Which of 12 crystals of space group R-3 had a band gap of 1.606 eV, within 0.100 eV? The band gap was calculated for one candidate at a time with WC in FLEUR MaX-R8.1. Before these calculations, the crystal structures had been relaxed with PBEsol.

Before the search, the mean atomic mass was on hand for all candidates:

\begin{tabular}{lr}
\hline
candidate & mean atomic mass (u) \\
\hline
FeCo12Ir & 68 \\
Cr2Te3 & 97 \\
GaInO3 & 47 \\
HfZnO3 & 58 \\
MgTiO3 & 24 \\
Cr2Se3 & 68 \\
CdTiO3 & 42 \\
Sc2GaInO6 & 37 \\
AlRuBi2O6 & 64 \\
NaBiO3 & 56 \\
Li8PbO6 & 24 \\
Li2NbSbO6 & 32 \\
\hline
\end{tabular}

Among crystals of space group R-3, a higher mean atomic mass had mostly gone together with a smaller band gap in earlier results. The search made use of this.

The first candidate was MgTiO3, with a band gap of 3.618 eV. Too high, and the search moved to a higher mean atomic mass, choosing NaBiO3 (56 u), which gave 1.263 eV. Fitting a straight line to the two latest results gave a mean atomic mass of about 51 u. The nearest remaining candidate, GaInO3 with 47 u, yielded 1.660 eV. GaInO3 gave 1.660 eV, close enough to 1.606 eV. In all, three runs were needed.